The biaxial strain in the (010) plane at which Ni2SiGe (Pmc2_1) reaches a target density

The question here is which biaxial strain in the (010) plane sets the density of Ni2SiGe (Pmc2_1) to 6.87 g/cm³, within 0.01 g/cm³, and we answer it with MACE-MPA-0 calculations in MACE. Calculations are possible at 0, +1, +2 and +3 % and at no intermediate or further settings.

We start at 0 % and obtain 7.04 g/cm³. The current result is too high. It is known that stretching a crystal usually lowers its density. The search accordingly steps to +2 %, where the value becomes 6.92 g/cm³. From a linear estimate through the last two runs, the target lies at about +2.8 %. The closest setting we can use is +3 %, which gives 6.87 g/cm³. The result meets the target within the tolerance, and the search stops after three runs.